Setting the band gap of MgAl2SnO6 (R32) through the pressure

The target is a band gap of 2.248 eV for MgAl2SnO6 (R32), with a tolerance of 0.008 eV. The pressure is varied between runs, each calculated with r2SCAN in VASP. At settings other than 0, 4, 8 and 12 GPa, no runs could be done.

A first run is made at 12 GPa. It gives 2.412 eV.

At the outermost setting the first result exceeds the target. The remaining candidates all lie on one side of it, so 8 GPa follows, with the result 2.361 eV.

By a linear estimate based on the last two runs, the target lies at about -0.9 GPa. The next run is therefore at 0 GPa, with the result 2.250 eV.

With this value the tolerance is met, and the search is complete.